The search described below seeks the biaxial strain in the (10-10) plane at which PbSb2O6 (P-31m) has a density of 6.359 g/cm³, within 0.010 g/cm³, with every run done with rev-vdW-DF2 in CP2K. Runs are available at 0, +0.8, +1.6 and +2.4 % and at no other settings, which means the setting in question can only be one of these.

The first run, at 0 %, gives 6.489 g/cm³. It is known that stretching a crystal usually lowers its density. With the current value too high, this pointed the search toward +0.8 %, and the run there gave 6.423 g/cm³.

From a straight line through the last two runs, the target should be reached at about +1.58 %. The next run is therefore made at +1.6 %, the nearest setting available, and gives 6.358 g/cm³. This satisfies the tolerance, and the search is complete.